### Which share of Cl replaced by Br gives TiCdCl6 (single layer) the wanted electron affinity

Target: an electron affinity of 5.581 eV for TiCdCl6 (single layer), within 0.010 eV. The share of Cl replaced by Br is varied. Runs use PBEsol in Quantum ESPRESSO. Runs are available only at 0, 16.7, 50, 83.3 and 100 %.

Run 1 at 100 % gives 5.535 eV. The first run sat at an extreme setting and came out too low. That leaves settings on one side only. 50 % is next. It gives 5.584 eV. That is close enough to 5.581 eV. Search done after two runs.